## Finding a crystal with a chosen elastic constant C33 among crystals of 5 elements

We calculate the elastic constant C33 of 12 crystals of 5 elements one by one with PET-OMat-S+D3(BJ) in UPET until one reaches 115 GPa within 3 GPa. For each candidate, the formation energy is already known from earlier calculations:

| candidate | structure | formation energy (eV/atom) |
|---|---|---|
| ZrHfSn3Se5S5 | P3m1 | -0.89 |
| Al3Ga5Te2Se3S3 | P3m1 | -0.56 |
| AlGaIn2Se3S | P3m1 | -0.54 |
| Zn2Hg2TeSe2S | P3m1 | -0.34 |
| Al2B2AsPN2 | P-6m2 | -0.31 |
| GaIn2B3P3N3 | P31m | -0.31 |
| Sr2CaGa3Si3H3 | R3 | -0.46 |
| Ga4In4Sb4AsP3 | P3m1 | -0.14 |
| Al6Ga2Te2Se3S3 | P3m1 | -0.58 |
| Ga4In4Sb4As3P | P3m1 | -0.13 |
| Zn3CdTe2SeS | P3m1 | -0.47 |
| Al3GaIn4Se6S2 | P3m1 | -0.58 |

The choice follows a trend from earlier results for crystals of 5 elements: where the formation energy is higher, the elastic constant C33 is mostly higher as well.

The search starts at Al3Ga5Te2Se3S3, whose elastic constant C33 is 37 GPa.

The result is too low. A higher formation energy points to Zn2Hg2TeSe2S, with -0.34 eV/atom, and the calculation gives 102 GPa.

The value falls short of the target, so we move to Al2B2AsPN2, whose formation energy of -0.31 eV/atom is higher. It gives 46 GPa.

For Al2B2AsPN2, the result departs from the target despite the rule of thumb. The formation energy alone does not determine the outcome. We continue with Ga4In4Sb4AsP3, whose formation energy is higher at -0.14 eV/atom, because the last result is too low. This yields 117 GPa.

This crystal meets the target of 115 GPa, and the search stops.